I looked for the pressure at which the mean nearest-neighbour distance of Hg4Sb (R-3m) reaches 3.0611 Å, within 0.0020 Å, by calculating it with PBEsol in VASP. Only 0, 1.5, 3 and 4.5 GPa can be used as settings.

Starting at 4.5 GPa, I obtain 3.0474 Å. I found the value to be too low. As pressure usually brings the atoms closer together, the next setting to try was 1.5 GPa, and it gave 3.0702 Å.

Drawing a straight line through the two most recent results puts the target at roughly 2.7 GPa. The nearest setting I can use is 3 GPa. It gives 3.0602 Å. The value is within the tolerance, so the search was complete after three runs.